## Finding a wanted Fermi velocity among crystals that contain titanium

Among 8 crystals that contain titanium, we look for a Fermi velocity of 2.66 ×10⁵ m/s, with a tolerance of 0.10 ×10⁵ m/s. The Fermi velocity is calculated with TPSS in VASP, one crystal after another. Structure relaxation had been done separately, with r2SCAN. For guidance, the table below gives the known mean atomic mass of each candidate.

```
candidate  structure  mean atomic mass (u)
ZrTiCN           R3m                  41.3
TiMoSiC          R3m                  46.0
TiIn2Ag         P3m1                  96.3
TiTaC           P3m1                  80.3
TiMoCN           R3m                  42.5
Ti2SiN          R-3m                  34.5
TiTaRu2       P4/mmm                 107.7
TiWC            P3m1                  81.2
```

Earlier work on crystals that contain titanium shows that their Fermi velocities mostly fall as their mean atomic masses grow, so the mean atomic mass of a candidate is a fair guide to its Fermi velocity. We start with ZrTiCN, which gives 6.60 ×10⁵ m/s. Too high, so we pick a higher mean atomic mass. For TiIn2Ag, with 96.3 u, we get 2.62 ×10⁵ m/s. This is the crystal we were after, which ends the search after two runs.